The search seeks, among 8 films that contain carbon, one with an electron affinity of 2.158 eV to within 0.090 eV, calculating each candidate in turn with PBEsol in GPAW 26.7.0. The crystal structures were relaxed beforehand with r2SCAN.

From earlier calculations, the candidates have the following band gaps.

```
candidate          crystal structure             film  band gap (eV)
Si3Ge2SnC2(11-20)               P3m1            3.6 Å            1.0
HfSiC2(11-20)                    R3m            9.8 Å            0.8
CaC2(110)                     I4/mmm            8.1 Å            1.5
SiC(10-10)                    P6_3mc  8.0 Å, H-capped            2.7
CsCSN(100)                      Pnma           15.9 Å            4.2
CaCN2(11-20)                    R-3m            7.4 Å            3.0
GePb2C(11-20)                    R3m            4.0 Å            0.5
Ag2CO3(001)                   P2_1/m            4.9 Å            1.4
```

Earlier results for films that contain carbon show that those with a larger band gap mostly have a smaller electron affinity, which guides the choice of candidates.

Si3Ge2SnC2(11-20) is taken first and gives 3.954 eV.

Too high, so the search turns to a larger band gap, choosing CaCN2(11-20) (3.0 eV), which gives 1.588 eV.

From the last two results, a linear estimate gives a band gap of about 2.5 eV. The closest candidate left is SiC(10-10) (2.7 eV), which gives 2.168 eV.

It is thus the crystal sought, found after three runs.